For KCl (rock salt), we want the thickness of a film with (110) faces that gives an electron affinity of 1.577 eV within 0.006 eV. Calculations with PBE in Quantum ESPRESSO 7.5 settle this. We can run the calculations at 6.8, 9, 11.3 and 13.5 Å, and at no other settings.

At 13.5 Å, the first result is 1.466 eV. Starting from an extreme setting gave a value that is too low. That leaves settings on one side only, and the next run, with 11.3 Å, gives 1.481 eV. That moved toward the target but not far enough. The next run, at 6.8 Å, gives 1.576 eV. This is within the tolerance, so the search ends here.